This section searches 11 crystals of space group P-43m that contain antimony for one whose maximum zone-centre phonon frequency without LO shift is 230.8 cm⁻¹, within 10.0 cm⁻¹. Each candidate is calculated separately with PET-OMAD-S in UPET.

The candidates and their known mean atomic mass are listed below.

| candidate | mean atomic mass (u) |
|---|---|
| Ga3InSb4 | 101.38 |
| Mg3Cu3Sb4 | 75.06 |
| Ga4SbAs3 | 78.18 |
| In3BSb4 | 105.29 |
| Al3SbAs4 | 62.80 |
| AlIn3Sb4 | 107.31 |
| B4Sb3P | 54.94 |
| Al4SbAs3 | 56.81 |
| In4SbAs3 | 100.73 |
| Ga4Sb3P | 84.39 |
| GaIn3Sb4 | 112.65 |

The choice was guided by a trend found in earlier results for crystals of space group P-43m that contain antimony: where the mean atomic mass is higher, the maximum zone-centre phonon frequency without LO shift is mostly lower. Al3SbAs4 is calculated first and gives 331.1 cm⁻¹. The result lies above the target, so Mg3Cu3Sb4, whose mean atomic mass is higher at 75.06 u, is calculated next. It yields 233.2 cm⁻¹. This crystal is therefore the one sought.